## Thickness of a film with (11-20) faces as a means of setting the electron affinity of MgO (P6_3/mmc)

At which thickness of a film with (11-20) faces does the electron affinity of MgO (P6_3/mmc) reach 2.339 eV, within 0.006 eV? This was determined by PBEsol calculations in GPAW 26.7.0. Runs can be carried out at 5.2, 7, 8.7 and 10.5 Å and at no other settings.

The first run, at 7 Å, gives 2.295 eV.

Being below the target, the first value does not by itself indicate how to proceed, so 10.5 Å is tried next and gives 2.221 eV.

Reversing direction to 5.2 Å gives 2.342 eV, as the previous step had led away from the target.

As this lies within the tolerance around the target value, 2.339 eV, the search stops here after three runs.